**Crystals that contain gallium: search for a given elastic constant C11**

Goal: find among 11 crystals that contain gallium a crystal whose elastic constant C11 is 236 GPa, within 10 GPa. Each candidate was calculated separately with PET-MAD-S 1.6 in UPET.

The formation energy of each candidate was already known from earlier calculations and is listed below.

| candidate | formation energy (eV/atom) |
|---|---|
| GaAlN2 (P-4m2) | -1.1567 |
| GaInN2 (P3m1) | -0.3203 |
| Al2GaIn2P5 (R3m) | -0.5171 |
| GaInB2Sb2P2 (P3m1) | -0.0275 |
| Al2Ga2Sb3As (P3m1) | -0.2910 |
| Ga2BP3 (P3m1) | -0.2947 |
| GaPt6SiGe (P-6) | -0.5283 |
| AlGa3In2N6 (P31m) | -0.6143 |
| Ga5Sb4P (I-4) | -0.2685 |
| ScAlGaN3 (I4mm) | -1.2329 |
| YGa2N3 (P-3m1) | -0.6948 |

We used a trend from earlier results for crystals that contain gallium: those with a higher formation energy mostly have a lower elastic constant C11.

The first candidate was YGa2N3, and its elastic constant C11 came out as 381 GPa. Too high. The next candidate, Ga5Sb4P, had a higher formation energy of -0.2685 eV/atom and came out at 92 GPa. A linear estimate gave about -0.4809 eV/atom for the formation energy. The closest candidate left was Al2GaIn2P5, with -0.5171 eV/atom, and it came out at 131 GPa. The result fell short of the target, so we went to AlGa3In2N6, whose formation energy of -0.6143 eV/atom is lower. It gave 302 GPa. A straight line through the last two results put the target at a formation energy of about -0.5768 eV/atom. The nearest remaining candidate was GaPt6SiGe (-0.5283 eV/atom), which gave 235 GPa. So this was the crystal in question, found after five runs.